This search covers 12 crystals that contain cerium. The target maximum zone-centre phonon frequency without LO shift is 526 cm⁻¹, within 20 cm⁻¹. Candidates are calculated one after the other with SevenNet-0 in SevenNet 0.13.0.

The mean nearest-neighbour distance of every candidate is known from earlier calculations:

| candidate | mean nearest-neighbour distance (Å) |
|---|---|
| Ce2NbVO8 (I-4) | 1.97 |
| Ce2GdO3 (P-3m1) | 2.47 |
| Ce2ZrS6 (P-3m1) | 2.73 |
| CeGeO4 (I4_1/a) | 1.88 |
| CeCdCuO4 (I4mm) | 2.13 |
| Ce2InO2 (I4/mmm) | 2.57 |
| Ce2InRuO6 (P4/mmm) | 2.17 |
| Ba2CeRuO6 (Fm-3m) | 2.24 |
| SrCeO3 (P3m1) | 2.31 |
| CeGd3O4 (Amm2) | 2.32 |
| Ce2ZrNiO6 (Fm-3m) | 2.17 |
| Ce2ZrZnO6 (Fm-3m) | 2.19 |

For crystals that contain cerium, earlier results link mean nearest-neighbour distance and maximum zone-centre phonon frequency without LO shift. A larger mean nearest-neighbour distance mostly comes with a lower maximum zone-centre phonon frequency without LO shift. The choice below follows this.

Start with Ce2GdO3. The run gives 394 cm⁻¹.

Too low. So the next candidate has a smaller mean nearest-neighbour distance. This is SrCeO3, at 2.31 Å. Result: 514 cm⁻¹.

The result is within the tolerance. This crystal is the answer. The search took two runs.